Finding a target formation energy among crystals of the Cu3Au type that contain palladium

The aim was to find which of 9 crystals of the Cu3Au type that contain palladium had a formation energy of -0.87 eV/atom, within 0.04 eV/atom. The formation energy was calculated for one candidate at a time with PET-OMat-S in UPET. Before the search, the mean nearest-neighbour distance of each candidate was already known from earlier calculations:

```
candidate  mean nearest-neighbour distance (Å)
ScPd3                                   2.8333
Au3Pd                                   2.8977
Cu3Pd                                   2.6234
YPd3                                    2.9173
V3Pd                                    2.7068
PdRh3                                   2.7267
MgPd3                                   2.8058
CoPd3                                   2.7313
Ag3Pd                                   2.8918
```

In earlier results for crystals of the Cu3Au type that contain palladium, those with a larger mean nearest-neighbour distance mostly had a lower formation energy, and this trend guided the search. The first candidate was PdRh3, with a formation energy of 0.09 eV/atom. To bring the value down, a larger mean nearest-neighbour distance was needed. YPd3, with a mean nearest-neighbour distance of 2.9173 Å, came next and gave -0.87 eV/atom. This crystal satisfied the target within the tolerance, and no further candidates were checked.